For 11 crystals with the bcc structure, r2SCAN calculations in the unnamed code determine the bulk modulus one crystal at a time until one matches 175 GPa within 10 GPa.

Each candidate already has a volume per atom from earlier calculations. The table collects these values.

```
candidate  volume per atom (Å³)
Na                       37.653
Ta                       18.042
Sb                       26.930
Mo                       15.649
Sc                       25.081
Li                       21.044
V                        13.274
Cr                       11.324
Sr                       55.651
W                        15.908
Nb                       18.009
```

Among crystals with the bcc structure, a larger volume per atom mostly goes with a lower bulk modulus, according to earlier results. The search uses this to pick candidates. The first candidate is Na, with a bulk modulus of 8 GPa. That is too low, so the next candidate has a smaller volume per atom: Nb, at 18.009 Å³. It gives 175 GPa. This is the crystal the search looks for, so the search stops.